The aim is to find which of 9 films that contain indium has a minimum direct gap of 2.944 eV, within 0.050 eV. The minimum direct gap is calculated with PW91 in SIESTA 5.4.2, one candidate at a time. The table lists the mean nearest-neighbour distance of the candidates, taken from earlier calculations.

```
candidate	crystal structure	film	mean nearest-neighbour distance (Å)
GaInN2(11-20)	–	8 Å, In at the surface	1.9857
In2BiAs(110)	–	10 Å, As at the surface	2.7922
TaInO4(010)	P2/c	17.4 Å	1.9717
Ga5In3Bi2N10(11-20)	–	8 Å, Bi at the surface	1.9991
Al2Ga5In3N10(11-20)	–	8 Å, Al at the surface	1.9341
InBi(110)	–	10 Å, Bi at the surface	2.9609
In2PN(11-20)	P3m1	9.7 Å	2.2677
Sc2Ga5In3N10(11-20)	–	8 Å, Sc at the surface	1.9806
GaIn2Sb3(010)	Imm2	13.8 Å	2.7752
```

Earlier results for films that contain indium show that those with a larger mean nearest-neighbour distance mostly have a smaller minimum direct gap, which guides the choice. The minimum direct gap of InBi(110), the first candidate, comes out as 0.212 eV. Too low, so we move to a smaller mean nearest-neighbour distance: TaInO4(010), with 1.9717 Å, gives 2.943 eV. This is within tolerance of the target, 2.944 eV, so this crystal is the one sought. The search took two runs.